Finding the biaxial strain in the (0001) plane that gives ZnBeTeSe (P3m1) a chosen volume per atom

Using PBEsol in VASP 6.6.1, we vary the biaxial strain in the (0001) plane for ZnBeTeSe (P3m1) until its volume per atom comes to 23.363 Å³, within 0.100 Å³. We can run the calculations at -3, -1.5, 0, +1.5 and +3 %, and at no other settings.

Starting at −3 %, we get 21.351 Å³. Because stretching a crystal usually gives it more volume, a value that is too low calls for 0 % next. This run gives 22.363 Å³. A linear estimate from the last two runs puts the target near +3.0 %. We run at +3 %, the closest setting available, and get 23.397 Å³. That is close enough to the target of 23.363 Å³, and the search stops.